This section searches 11 crystals that contain hafnium for a band gap of 4.2 eV ± 0.2 eV. Calculations use PBE in GPAW with local orbitals, one candidate at a time. Input structures: relaxed with PBEsol.

Each candidate is listed with its known mean atomic mass.

\begin{tabular}{lr}
\hline
candidate & mean atomic mass (u) \\
\hline
HfTiSiGeO8 (I-4m2) & 37.9 \\
Hf2TiSi3O12 (P2) & 37.8 \\
HfSiC2 (P6\_3mc) & 57.6 \\
HfCo6Ge6 (P6/mmm) & 74.5 \\
ZrHfSi2O8 (I-4) & 37.8 \\
SrHfZn4Sb4 (P2/m) & 101.5 \\
HfSi2GeO8 (I-4m2) & 36.3 \\
HfGe2SnO8 (I-4) & 47.5 \\
HfGe2N4 (Pm) & 54.3 \\
ZrHfN2 (P-6m2) & 74.4 \\
HfSi2SnO8 (I-4m2) & 40.1 \\
\hline
\end{tabular}

Trend used for selection, valid for crystals that contain hafnium: a higher mean atomic mass usually goes with a smaller band gap, according to earlier results.

The first candidate is SrHfZn4Sb4. Its band gap is 0.0 eV. This is too low, so a crystal with a lower mean atomic mass is next: HfGe2SnO8, with 47.5 u. It gives 2.4 eV. Too low. Next candidate with a lower mean atomic mass: Hf2TiSi3O12 (37.8 u), result 4.2 eV. This crystal fits the search, which ends after three runs.